### The elastic constant C12 of crystals that contain lead and the search for a given value

Using MACE-MPA-0 in MACE, I calculated the elastic constant C12 for one candidate at a time, to find which of 8 crystals that contain lead reaches 82 GPa within 3 GPa.

From earlier calculations, the mean nearest-neighbour distance of every candidate is already known. The values are as follows.

| candidate | mean nearest-neighbour distance (Å) |
|---|---|
| MgPbTeSe (R3m) | 2.96 |
| AlPb2SbO6 (P4/mmm) | 2.12 |
| AgPb (CsCl type) | 3.18 |
| ZnPbBi2O6 (R3) | 2.16 |
| MgAl4PbO8 (F-43m) | 1.99 |
| Sr2HfPbO6 (P4/mmm) | 2.25 |
| Ti6GaPb (Pm-3) | 2.62 |
| Pb4Te2SeS (P3m1) | 2.99 |

In earlier results for crystals that contain lead, the mean nearest-neighbour distances and elastic constants C12 mostly move in opposite directions, a larger mean nearest-neighbour distance going with a lower elastic constant C12. I used this when choosing among the candidates.

I began with Ti6GaPb, whose elastic constant C12 came out as 73 GPa.

As the value was too low, I moved to ZnPbBi2O6, whose mean nearest-neighbour distance of 2.16 Å is smaller. It gave 103 GPa.

That is too high, so I took a crystal with a larger mean nearest-neighbour distance next: Sr2HfPbO6, with a mean nearest-neighbour distance of 2.25 Å. It gave 103 GPa.

I regret that the search ended without finding a crystal that meets the requirement. By the rule that guided it and by the results obtained, the mean nearest-neighbour distance of the wanted crystal should fall between 2.25 Å and 2.62 Å. No untried candidate lies in that interval. Of all the crystals computed, Ti6GaPb came closest, with 73 GPa.